Among 10 crystals that contain molybdenum, one with a minimum direct gap of 1.294 eV is wanted. Results within 0.030 eV count as a match. The minimum direct gap comes from r2SCAN+rVV10 calculations in VASP 6.6.1, done for one candidate after another. For each candidate, the formation energy is already known from earlier work. The table shows these values.

| candidate | structure | formation energy (eV/atom) |
|---|---|---|
| WMo3Te8 | Imm2 | −0.25 |
| Mo4Te4Se3S | Cm | −0.54 |
| WMo3Te8 | Pmm2 | −0.25 |
| MoCl6 | Im-3m | −0.92 |
| W2Mo2TeSe7 | Cm | −0.61 |
| Mo4Te7Se | P3m1 | −0.35 |
| W3MoSe8 | P-6m2 | −0.64 |
| Mo2TeS3 | P3m1 | −0.81 |
| WMoTe4 | Cm | −0.19 |
| WMo3S8 | Pmm2 | −1.04 |

Earlier results for crystals that contain molybdenum show a trend. Those with a higher formation energy mostly have a smaller minimum direct gap. We use this to guide the choice.

First, MoCl6 is calculated. The result is 1.668 eV. This result is too high. So the next candidate should have a higher formation energy. I chose W2Mo2TeSe7, with a formation energy of −0.61 eV/atom. It gives 1.284 eV. The target of 1.294 eV is met within the tolerance. The search over crystals took two runs.